### Identifying a crystal of suitable volume per atom among crystals of space group P-6

The task is to identify which of 8 crystals of space group P-6 reaches a volume per atom of 12.796 Å³ within 0.060 Å³. Calculations with AM05 in VASP 6.6.1 treat one candidate at a time. The table below lists each candidate together with its mean atomic mass, which is known beforehand.

```
candidate    mean atomic mass (u)
Zr5TiO6                     50.00
Hf3Co3Si2Ge                 93.45
Pd6Si2Ge                    85.26
Ta3Co3Si2Ge                 94.27
Zr3Co3Si2Ge                 64.36
Ti3Co3SiGe2                 54.86
Ti3Co3Si2Ge                 49.91
Nb3Co3Si2Ge                 64.92
```

Among crystals of space group P-6, a higher mean atomic mass mostly goes with a larger volume per atom, according to earlier results. The search makes use of this. The first candidate is Ta3Co3Si2Ge, with a volume per atom of 13.219 Å³. To bring the value down, the next candidate is Pd6Si2Ge, with a lower mean atomic mass of 85.26 u. Its result is 14.101 Å³. Against the rule of thumb, the result for Pd6Si2Ge lies further from the target. The mean atomic mass alone does not determine the outcome, so the search proceeds. Because the result is too high, Ti3Co3SiGe2 is calculated next. Its mean atomic mass of 54.86 u is lower, and it yields 13.040 Å³. This result is too high, so the next candidate has a lower mean atomic mass: Ti3Co3Si2Ge, with 49.91 u. It gives 12.759 Å³. This is the crystal that was looked for, and the search ends.